Finding the strain along [11-20] under uniaxial stress that sets the density of CoIrRu (P3m1)

The goal is a density of 14.86 g/cm³ for CoIrRu (P3m1), within 0.01 g/cm³. We vary the strain along [11-20] under uniaxial stress and calculate with PET-OMat-S in UPET 0.3.1. Calculations are available only at -1, 0, +1 and +2 %.

The search begins at 0 %, with a result of 14.77 g/cm³.

The current result is too low. It is known that stretching a crystal usually lowers its density. The search therefore moves to −1 %, which gives 14.86 g/cm³.

The target is reached within the tolerance. In total, two runs were made.